# Progress on screening crystals that contain tin by formation energy

We have 16 crystals that contain tin and want one whose formation energy is -1.3476 eV/atom, give or take 0.1000 eV/atom. The formation energy is calculated with PBEsol in the unnamed code, one candidate at a time. For each candidate, the volume per atom is known from calculations done before. The values are:

| candidate | volume per atom (Å³) |
|---|---|
| InSn3 (I-42d) | 26.6 |
| SiSnP2 (I-42d) | 20.7 |
| Sn3Sb (I-42d) | 27.3 |
| AuSn (NiAs type) | 22.6 |
| SnO2 (P3_221) | 16.7 |
| Au2Sn (I4/mmm) | 19.4 |
| Sn6Te3SeS2 (Pmmm) | 28.1 |
| InSn (NiAs type) | 28.3 |
| ZrSnPb2O6 (Pmm2) | 14.1 |
| TiPd2Sn (Heusler) | 16.2 |
| Cu3Ag3Sn2 (Pmm2) | 16.1 |
| Zr2TiSnO8 (Pmma) | 12.0 |
| Li2SnF6 (P321) | 11.5 |
| LuPd2Sn (Heusler) | 18.1 |
| Li6Si2SnF18 (P3) | 10.5 |
| Cu3Ag6Pd3Sn4 (Cm) | 16.4 |

In earlier results for crystals that contain tin, those with a larger volume per atom have tended to show a higher formation energy, and we use that to choose the next candidate.

Our first calculation, for Sn3Sb, gives -0.0165 eV/atom.

To bring the value down to the target, we chose a crystal with a smaller volume per atom, namely SiSnP2 at 20.7 Å³. The result is 0.0082 eV/atom.

With SiSnP2, the value went the wrong way. So the volume per atom is only part of the picture, and we continue. To bring the value down to the target, we chose a crystal with a smaller volume per atom, namely Zr2TiSnO8 at 12.0 Å³. The result is -2.9070 eV/atom.

A linear estimate from the last two results points to a volume per atom near 16.7 Å³. The nearest remaining candidate is SnO2 (16.7 Å³), which gives -1.3508 eV/atom.

That matches the target of -1.3476 eV/atom, so this crystal is our answer and the search is done.